This search asks at which strain along [100] under uniaxial stress Hf6CN5 (C2/m) reaches a density of 13.657 g/cm³, within 0.010 g/cm³. VASP with r2SCAN supplies the values. Only the settings -1.6, -0.8, 0, +0.8 and +1.6 % are available for a run, and the search stays within them.

Starting at +1.6 %, we find 13.561 g/cm³. At this point the value is too low. The next run uses 0 %, because stretching a crystal usually lowers its density, and it gives 13.699 g/cm³. From a straight line through the last two points, the target lies at about +0.49 %. The nearest setting, +0.8 %, gives 13.630 g/cm³. No available setting meets the target of 13.657 g/cm³. The neighbouring settings 0 % and +0.8 % bracket it, yet both miss the tolerance. Of the two, +0.8 % comes closest at 13.630 g/cm³, and a linear interpolation places the target near +0.49 %.